This section searches for the biaxial strain in the (001) plane that gives InFePN (Pmm2) a density of states near the Fermi level of 0.488 states/eV per atom, within 0.008 states/eV per atom, using PBEsol in GPAW. Runs are limited to -1.5, 0, +1.5 and +3 %, and no other setting can be chosen.

A first run at 0 % yields 0.509 states/eV per atom. Since the result is too high and a single point says nothing about the direction, we add a run at +1.5 %, which gives 0.565 states/eV per atom. The last step went the wrong way, so the next run is at −1.5 %, on the other side. It gives 0.487 states/eV per atom. This meets the target within the tolerance, and the search is complete after three runs.